**Screening of crystals that contain scandium for volume per atom**

The search seeks, among 11 crystals that contain scandium, one with a volume per atom of 13.080 Å³ to within 0.100 Å³, calculating each candidate in turn with MACE-MPA-0 in MACE 0.3.16.

The mean atomic mass of each candidate is already known:

```
candidate  structure  mean atomic mass (u)
LaSc2GaO6         R3                 39.45
YScInN3         P3m1                 48.45
Sc2O3            R-3                 27.58
Lu2ScNbO7         Cm                 54.53
KScZr2O6      P4/mmm                 36.25
ScBN2           P3m1                 20.95
GdScO3         P-3m1                 50.04
CsScWMoO8       P3m1                 48.80
ScTa2VO8        Imm2                 48.82
ScInO3            Cc                 41.55
ScTaPb2O6       Pmm2                 73.63
```

The choice is guided by earlier results for crystals that contain scandium, in which the volume per atom is mostly larger where the mean atomic mass is higher.

The first calculation, of ScTaPb2O6, yields 14.176 Å³. The value is too high. Lu2ScNbO7 is calculated next, because its mean atomic mass of 54.53 u is lower. The result is 15.507 Å³. With Lu2ScNbO7 the result moved away from the target, so mean atomic mass is an imperfect guide. To lower the result, LaSc2GaO6, with a lower mean atomic mass of 39.45 u, is calculated next: 12.328 Å³. A straight line through the last two results puts the target at a mean atomic mass of about 43.02 u. Of those left, ScInO3 comes nearest (41.55 u) and gives 12.229 Å³. The value for ScInO3 runs against the expected trend, and mean atomic mass alone does not determine the outcome. To raise the result, YScInN3, with a higher mean atomic mass of 48.45 u, is calculated next: 13.106 Å³. This crystal is therefore the one sought, and the search ends.